### The maximum atomic spin moment of crystals of space group P6/mmm: locating a target value

Which of the 8 crystals of space group P6/mmm has a maximum atomic spin moment of 0.483 μB? A result within 0.020 μB is accepted, and the maximum atomic spin moment is obtained for each candidate separately from r2SCAN calculations in the unnamed plane-wave code. The density of states near the Fermi level of each candidate is known from earlier calculations and is listed in the table below.

\begin{tabular}{lr}
\hline
candidate & DOS within 0.2 eV of the Fermi level (states/eV per atom) \\
\hline
InFe & 0.5 \\
FeSb & 0.6 \\
Mn3Ge2Sn & 0.4 \\
TiGa2 & 0.7 \\
FeSn & 0.5 \\
Mn3ZnGe2 & 0.4 \\
ThFe2H2 & 0.5 \\
Mn3CdGe2 & 0.4 \\
\hline
\end{tabular}

Earlier results for crystals of space group P6/mmm show that those with a higher density of states near the Fermi level mostly have a smaller maximum atomic spin moment. This is used to guide the choice of the next candidate.

A first calculation is made for InFe, giving 2.670 μB. As the result is too high, TiGa2 is taken next, its density of states near the Fermi level of 0.7 states/eV per atom being higher. The calculation gives 0.495 μB. This crystal meets the target within the tolerance, and no further candidates are examined after two runs.